Going through films that contain manganese to hit a chosen net spin moment per atom

Out of 9 films that contain manganese, which one has a net spin moment per atom of 2.344 μB, within 0.060 μB? We calculate net spin moment per atom one candidate at a time with LDA in FLEUR MaX-R8.1. The atomic positions and cells were relaxed with PBE first. For each candidate, the density of states near the Fermi level is already known from earlier calculations, as shown in the table.

\begin{tabular}{lrrr}
\hline
candidate & crystal structure & film & DOS within 0.2 eV of the Fermi level (states/eV per atom) \\
\hline
Mg2MnAu(0001) & – & 8 Å, Mn at the surface & 0.533 \\
MnFeNi2(110) & P4/mmm & 7.4 Å & 1.051 \\
Mn3Sn(0001) & P6\_3/mmc & 4.3 Å & 1.572 \\
Mn2Fe3Co5(010) & – & 10 Å, Mn at the surface & 1.190 \\
MnGa(110) & P4/mmm & 9.6 Å & 0.768 \\
MnO(110) & rock salt & 9.4 Å & 0.678 \\
MnAl2Ni(110) & P4/mmm & 4.0 Å & 0.834 \\
MnBi(10-10) & NiAs type & 14.9 Å & 0.569 \\
MnGaGe(001) & P4/nmm & 17.6 Å & 0.645 \\
\hline
\end{tabular}

Earlier results for films that contain manganese show that those with a higher density of states near the Fermi level mostly have a larger net spin moment per atom. We can use that to guide the choice.

1. First up is MnBi(10-10): 1.733 μB.
2. Since the result is below the target, we pick MnAl2Ni(110) with its higher density of states near the Fermi level of 0.834 states/eV per atom. That gives 0.773 μB.
3. So MnAl2Ni(110) took us further from the target, even though density of states near the Fermi level said otherwise. Density of states near the Fermi level is only a rough guide, and the search continues. Since the result is below the target, we pick Mn3Sn(0001) with its higher density of states near the Fermi level of 1.572 states/eV per atom. That gives 2.358 μB.

This one meets the target of 2.344 μB within the tolerance, which makes it the crystal we were after.